### Shear strain between [010] and [100] needed for a chosen effective hole mass in LaYTa2O8 (P2)

We look for the shear strain between [010] and [100] at which LaYTa2O8 (P2) has an effective hole mass of 2.34 mₑ, within 0.01 mₑ. The runs use PBE in VASP. The available settings are 0, +1.5, +3 and +4.5 %. No other settings can be run.

We start at 0 %. The result is 2.29 mₑ. After a first run at the end of the range that came out too low, only one direction is left. +3 % gives 2.36 mₑ. A straight line through the last two points gives about +2.1 %. The nearest available setting is +1.5 %. It yields 2.34 mₑ. That is close enough to 2.34 mₑ. The search stops after three runs.